Task: find the biaxial strain in the (0001) plane at which the minimum direct gap of AlN (wurtzite) reached 4.08 eV, within 0.04 eV. Calculations were run with PBE in GPAW. The runs were limited to -2, -1, 0, +1 and +2 %. No other settings were possible.

Run 1 was made at +1 % and gave 3.77 eV. Too low. With only one point the direction was not known, so a second run followed at −1 %, giving 4.17 eV.

With the target between the values found at −1 % and +1 %, the next setting chosen was 0 %. It gave 3.97 eV. The search stopped without success. Runs at the neighbouring settings −1 % and 0 % fell on either side of the target, 4.08 eV, both outside the tolerance. −1 % was the closer, with 4.17 eV. By linear interpolation the target corresponded to about −0.6 %.